# A hunt through crystals that contain zinc for a given minimum direct gap

The search covers 15 crystals that contain zinc. The goal is a minimum direct gap of 2.05 eV, within 0.10 eV. One by one, candidates get a revPBE calculation in GPAW 26.7.0. The atom positions and cell shapes come from an earlier relaxation with PBE. One property is known from the start: the mean atomic mass. The table lists it for every candidate.

| candidate | mean atomic mass (u) |
|---|---|
| ZnGeN2 (Pna2_1) | 41.5 |
| ZnPtSe2 (C2/m) | 104.6 |
| Zn2CdO3 (P3m1) | 48.5 |
| ZnSiO3 (Ibam) | 28.3 |
| ZnCdTe2 (R3m) | 108.2 |
| ZnBe3O4 (I-42m) | 19.6 |
| ZnAl2O4 (spinel) | 26.2 |
| Zn2GeSnO6 (R3) | 41.8 |
| TiZnCS (R3m) | 39.3 |
| Mg3ZnO4 (I4/mmm) | 25.3 |
| Zn3P2 (Ia-3) | 51.6 |
| ZnGaS2Cl (P2/m) | 46.9 |
| Zn2SO4 (P2/c) | 32.4 |
| MgZnCd2Te4 (I-4) | 103.1 |
| MgZnCd2Se4 (I-4) | 78.8 |

A rule of thumb guides the next pick. In earlier results for crystals that contain zinc, those with a higher mean atomic mass mostly have a smaller minimum direct gap.

ZnSiO3 comes first. It gives 3.67 eV. The result is above the target. We turn to a crystal with a higher mean atomic mass: Zn3P2, at 51.6 u. Its result is 0.44 eV. Fitting a straight line to the last two results gives a mean atomic mass of about 40.0 u. So TiZnCS is next, at 39.3 u. Its result is 1.10 eV. To bring the value up, we need a lower mean atomic mass. Zn2SO4 has 32.4 u and gives 3.11 eV. So the search comes up empty. The wanted mean atomic mass should sit between 32.4 u and 39.3 u. That follows from the results so far and from the rule that guided the search. But none of the remaining candidates lies in that range. The closest was TiZnCS, with 1.10 eV.